Finding the biaxial strain in the (0001) plane that gives ZrSiC2 (P3m1) the wanted in-plane stress

This search looks for the biaxial strain in the (0001) plane that gives ZrSiC2 (P3m1) an in-plane stress of -6.83 GPa, within 0.60 GPa. All runs use PBEsol in VASP. Runs can only be done at the following settings: -2, -1, +1 and +2 %.

The first run, at +2 %, gives 5.76 GPa. So far the result is too high. The physics helps here: more stretching needs more tensile stress. Following that, we go to -1 %, which gives -3.26 GPa. A straight line through the last two runs reaches the target at about -2.2 %. The nearest available setting is -2 %, which gives -6.81 GPa. With that, the result is inside the tolerance and no further runs are needed.